Which of 15 films that contain selenium has an ionisation energy of 5.7 eV, within 0.1 eV, is examined here with HSE06@PBE in GPAW 26.7.0, the ionisation energy being calculated for one candidate at a time. The calculations were carried out on structures that had already been relaxed with LDA. As a starting point, the band gap of each candidate, as determined in earlier calculations, is shown below.

\begin{tabular}{lrrr}
\hline
candidate & crystal structure & film & band gap (eV) \\
\hline
Pb2TeSe(11-20) & R-3m & 8.8 Å & 1.296 \\
K2Se(111) & antifluorite & 12.9 Å & 2.942 \\
MgZnSe2(11-20) & R3m & 8.1 Å & 3.356 \\
PbSe(110) & rock salt & 17.4 Å & 0.965 \\
Zn4SeS3(11-20) & P3m1 & 3.8 Å & 4.221 \\
Mg2SeS(11-20) & R3m & 18.2 Å & 3.898 \\
Si5Se2O8(001) & – & 9 Å, Se at the surface & 3.469 \\
MgSnSeS(11-20) & R3m & 7.8 Å & 1.917 \\
MgHgSe2(11-20) & P3m1 & 8.5 Å & 2.325 \\
Ag2Se(100) & Cmcm & 6.8 Å & 1.849 \\
K2Se3(110) & Cmc2\_1 & 6.0 Å & 2.297 \\
Zn2SeS(11-20) & P3m1 & 7.7 Å & 3.566 \\
ZnCd2SeS2(010) & Cm & 8.0 Å & 2.788 \\
Zn3SeS2(100) & Imm2 & 7.6 Å & 3.567 \\
YAgSe2(11-20) & P3m1 & 4.1 Å & 2.848 \\
\hline
\end{tabular}

For films that contain selenium, it is known from earlier results that the ionisation energy is mostly higher where the band gap is larger. This relation served as a guide in the search.

1. Calculation of MgZnSe2(11-20) as the first candidate yields 6.6 eV.
2. The result lies above the target. Accordingly, MgHgSe2(11-20), whose band gap of 2.325 eV is smaller, is calculated next and gives 6.3 eV.
3. This result is too high, so a crystal with a smaller band gap is taken next: Ag2Se(100), with a band gap of 1.849 eV. It gives 5.7 eV.

The target of 5.7 eV is reached within the tolerance, and the search was completed after three runs with this crystal.